Target for this search: a band gap of 1.942 eV, within 0.200 eV, among 9 crystals of three elements. Candidates are calculated in turn with GLLB-SC in GPAW 26.7.0. All structures come from an earlier relaxation with LDA.

For all candidates the mean atomic mass is known in advance, as the table shows.

| candidate | structure | mean atomic mass (u) |
|---|---|---|
| ZnCd3Se4 | Cm | 89.8 |
| K3ClO | Pm-3m | 33.7 |
| MgGa2O4 | spinel | 32.5 |
| BaCO3 | Pnma | 39.5 |
| GaAlAs2 | P-4m2 | 61.6 |
| ZnSnP2 | Pmn2_1 | 61.5 |
| Mg5CdTe6 | C2 | 83.3 |
| CdSnO3 | R-3 | 55.8 |
| MgHgSe2 | R3m | 95.7 |

For crystals of three elements, earlier results indicate that band gap mostly falls where mean atomic mass is higher. The search uses this to pick candidates.

The search begins with MgHgSe2, which gives 1.068 eV. Since the result is too low, ZnCd3Se4 is chosen next for its lower mean atomic mass of 89.8 u, and it gives 1.612 eV. Joining the last two results by a straight line gives a mean atomic mass of about 86.2 u. Mg5CdTe6, with 83.3 u, is nearest among those left and yields 1.338 eV. Against the rule of thumb, Mg5CdTe6 lands further from the target, which shows that mean atomic mass alone does not decide. The search continues. Since the result is too low, GaAlAs2 is chosen next for its lower mean atomic mass of 61.6 u, and it gives 1.909 eV. That matches 1.942 eV closely enough, so the search stops after four runs.